## Searching crystals that contain selenium for a given volume per atom

The workflow calculates the volume per atom of 10 crystals that contain selenium, one at a time. It stops when a result lies within 0.40 Å³ of 27.08 Å³. The calculations use HSE06 in the unnamed plane-wave code. For all candidates, the mean atomic mass is known in advance. It is listed in the following table.

```
candidate            mean atomic mass (u)
GeSe (CsCl type)                       76
In3Ag3Te5Se (Cm)                      115
In2CuBiSe2 (I-4m2)                    110
Ag2SeO4 (Fddd)                         51
HgPb2Te2Se (I4/mmm)                   158
Pb7Se2S5 (C2/m)                       126
AgAsSeS (R3m)                          73
Mg2Zn3SeS4 (I-4m2)                     45
SrAlGaSe4 (P4/nbm)                     71
Pb6Te3SeS2 (Pmmm)                     147
```

In earlier results for crystals that contain selenium, the mean atomic mass and the volume per atom mostly rise together. Candidates with a higher mean atomic mass are therefore expected to have a larger volume per atom. This guides the choice. The first candidate is Mg2Zn3SeS4. Its volume per atom comes out as 21.66 Å³. The value falls short of the target. A crystal with a higher mean atomic mass is chosen next: GeSe, at 76 u. It gives 20.24 Å³. The result for GeSe moved away from the target, against the rule of thumb. So the mean atomic mass is not all that counts. The search continues. Since the value is too low, the next crystal needs a higher mean atomic mass. Pb7Se2S5 has a mean atomic mass of 126 u. Its calculated value is 27.36 Å³. This crystal is the one that was looked for. The search ends here.